The question considered here is which of 8 films with (001) faces reaches a net spin moment per atom of 1.89 μB to within 0.07 μB. Calculations in the unnamed plane-wave code with PBEsol address it, candidate by candidate.

Values of the density of states near the Fermi level, obtained in earlier calculations, are available for all candidates and are given below.

| candidate | crystal structure | film | DOS within 0.2 eV of the Fermi level (states/eV per atom) |
|---|---|---|---|
| Ti2VO5(001) | – | 10 Å, V at the surface | 0.48 |
| Fe(001) | bcc | 12.7 Å | 1.18 |
| VFeMoB4(001) | – | 12 Å, V at the surface | 0.67 |
| FeCo2(001) | Cmcm | 8.1 Å | 1.03 |
| HfVO4(001) | P2_1/c | 15.3 Å | 0.40 |
| SrNiO2(001) | Cmcm | 5.6 Å | 0.61 |
| AlCo(001) | C2/m | 11.6 Å | 0.86 |
| MnFeNi2(001) | – | 9 Å, Mn at the surface | 1.07 |

As earlier results for films with (001) faces show, those with a higher density of states near the Fermi level mostly have a larger net spin moment per atom as well, and this relationship informs the order in which candidates are examined.

Starting with Fe(001), the calculated net spin moment per atom is 2.32 μB.

This value is too high, so a crystal with a lower density of states near the Fermi level is considered next: FeCo2(001), whose density of states near the Fermi level is 1.03 states/eV per atom. It gives 1.94 μB.

The result matches the target of 1.89 μB within the tolerance, so this crystal is identified as the one sought.